We screen 10 films with (0001) faces for a density of states near the Fermi level of 0.875 states/eV per atom, allowing 0.030 states/eV per atom, with sequential LDA calculations in the unnamed plane-wave code.

The table below gives the mean nearest-neighbour distance of every candidate from earlier calculations.

| candidate | crystal structure | film | mean nearest-neighbour distance (Å) |
|---|---|---|---|
| Ti2O3(0001) | R-3c | 6.9 Å | 1.891 |
| Ag(0001) | P6_3/mmc | 11.8 Å | 2.816 |
| Co(0001) | hcp | 17.9 Å | 2.386 |
| Mn3Al3Ir2(0001) | – | 8 Å, Al at the surface | 2.437 |
| TaGeAs(0001) | – | 9 Å, As at the surface | 2.613 |
| TaGe2(0001) | – | 9 Å, Ge at the surface | 2.586 |
| Mg3Mn3Ir2(0001) | – | 8 Å, Mg at the surface | 2.414 |
| TaSiGe(0001) | – | 9 Å, Si at the surface | 2.530 |
| Mn3Ir(0001) | – | 8 Å, Mn at the surface | 2.332 |
| Ru3Mo(0001) | P6_3/mmc | 10.7 Å | 2.567 |

The choice of candidates follows a trend seen in earlier results for films with (0001) faces. In these, a larger mean nearest-neighbour distance usually comes with a lower density of states near the Fermi level.

We start with TaGe2(0001) and obtain a density of states near the Fermi level of 0.633 states/eV per atom. The result lies below the target, which points to Co(0001) with its smaller mean nearest-neighbour distance of 2.386 Å. It yields 0.895 states/eV per atom. This makes it the crystal sought, and the search stops here.